Density of Li4NiHg2Sn (R3m) as a function of strain along [0001] under uniaxial stress, and where it meets the target

For Li4NiHg2Sn (R3m), the aim is to find the strain along [0001] under uniaxial stress at which the density becomes 7.86 g/cm³, within 0.01 g/cm³. This was done with PBEsol, using VASP. Keep in mind that we can run it at -0.8, 0, +0.8 and +1.6 %, and at no other setting.

I started at +1.6 %, which gave 7.75 g/cm³. Up to now the value is too low. It is known that stretching a crystal usually lowers its density. Following that, the search moves on to +0.8 %, where the result is 7.79 g/cm³.

A linear estimate from the last two runs gives about -0.60 %. The next run was therefore at -0.8 %, the nearest available setting, with a result of 7.87 g/cm³. That meets the target within the tolerance, so there was no need to go further. In all, the search used three runs.